### Screening crystals that contain hafnium for a wanted mean nearest-neighbour distance

Which of these 9 crystals that contain hafnium reaches a mean nearest-neighbour distance of 2.5786 Å (within 0.0100 Å)? We check one candidate after another with PBE+D3(BJ) calculations in GPAW.

We already have the mean atomic mass for each candidate, so we list it here:

| candidate | structure | mean atomic mass (u) |
|---|---|---|
| Hf5Se4S6 | P3m1 | 93.38 |
| HfSn2S6 | P-3m1 | 67.59 |
| HfSn3Se5S3 | Pm | 85.47 |
| HfSnF8 | P2 | 44.92 |
| ZrHfBr3Cl5 | P1 | 68.67 |
| Hf3TeSe5 | R3 | 117.55 |
| ZrHfCl8 | P2 | 55.33 |
| ZrHf3Te4Se2S2 | Cm | 113.26 |
| HfReMo2S8 | P3m1 | 67.76 |

In earlier results for crystals that contain hafnium, the crystals with a larger mean nearest-neighbour distance were mostly the ones with a higher mean atomic mass, so we use the mean atomic mass to guide the search. We start with Hf3TeSe5, which gives 2.6882 Å. To bring the value down, we choose a crystal with a lower mean atomic mass, namely ZrHf3Te4Se2S2 (113.26 u). The result is 2.6709 Å. That is too high. The next candidate, Hf5Se4S6, has a lower mean atomic mass (93.38 u) and gives 2.5838 Å. The result falls inside the tolerance, so this crystal is the one we were after.